# Setting the transverse strain of TiRu (CsCl type) by varying the strain along [110] under uniaxial stress

The transverse strain of TiRu (CsCl type) depends on the strain along [110] under uniaxial stress. Runs with PW91 in GPAW are used to find where it comes to 0.62 %, within 0.08 %. Runs can only be done at -2.4, -1.2, +1.2 and +2.4 %. Nothing in between is available.

We start at -2.4 % and obtain 0.79 %. We know that a crystal that is stretched in one direction usually shrinks across it. With the value so far too high, the next setting to try is -1.2 %. It gives 0.38 %. The target lies between the results for -2.4 % and -1.2 %, two neighbouring settings, but neither result is within the tolerance. The closest is -2.4 %, with 0.79 %. A straight line between the two results reaches 0.62 % at about -1.9 %.